**Selecting from crystals of two elements by their volume per atom**

Among 14 crystals of two elements, which one reaches a volume per atom of 15.814 Å³ within 0.600 Å³? The volume per atom is calculated for a single candidate at a time, using PET-MAD-S 1.6 in UPET. The mean atomic mass needs no new calculation. The values for all candidates are these:

```
candidate  structure  mean atomic mass (u)
Si5Sn3         P-43m                 62.07
MgO2            Pa-3                 18.77
Cs2O            Pnnm                 93.94
Mo2N        P6_3/mmc                 68.64
SbS2            C2/c                 61.96
PbCl2           Pnma                 92.70
TiNi            Cmcm                 53.28
V2Ga5         P4/mbm                 64.36
SbSe       rock salt                100.37
ZnAl          P4/mmm                 46.18
VNi2            Immm                 56.11
IrMo7           Pm-3                107.98
Pd3P            Pnma                 87.56
V2Ga          I4/mmm                 57.20
```

For crystals of two elements, earlier results suggest that the volume per atom is mostly larger where the mean atomic mass is higher. We let this guide the search. Our first choice is MgO2. Its volume per atom is 9.441 Å³. To bring the result up, we choose ZnAl, whose mean atomic mass is higher at 46.18 u. The calculation gives 15.670 Å³. Its value matches the target of 15.814 Å³ within the tolerance, so this is the crystal the search was meant to find.